## Targeting a given minimum direct gap within crystals of four elements

The candidates are 10 crystals of four elements, and the target is a minimum direct gap of 3.970 eV, within 0.100 eV. Calculations with SCAN in GPAW treat them one at a time. The crystal structures had been relaxed beforehand with PBEsol.

For all candidates, the mean atomic mass is available beforehand:

| candidate | structure | mean atomic mass (u) |
|---|---|---|
| HfTiPb2O6 | P4mm | 73.68 |
| TiSnPb2O6 | P4/mmm | 67.70 |
| ZnCdSn2O6 | R3 | 51.12 |
| BaZr2PbO6 | Pmm2 | 62.30 |
| Ga2In4As3P3 | Cm | 76.37 |
| BaZrAl2O6 | P4/mmm | 37.85 |
| Al2GaBN4 | P3m1 | 23.82 |
| Ge3TeSeS | I4mm | 76.09 |
| Ga3In3As4P2 | Cm | 76.27 |
| AlGaInAs3 | Imm2 | 72.72 |

Within crystals of four elements, those with a higher mean atomic mass have mostly shown a smaller minimum direct gap in earlier results, and the selection follows this rule.

The first candidate is Ga2In4As3P3, with a minimum direct gap of 0.560 eV.

A value that is too low calls for a lower mean atomic mass, so BaZrAl2O6, whose mean atomic mass is 37.85 u, is calculated next, giving 2.545 eV.

The next candidate, Al2GaBN4, has a lower mean atomic mass of 23.82 u, chosen because the last result was too low. Its result is 3.986 eV.

This is the crystal sought, and the search ends.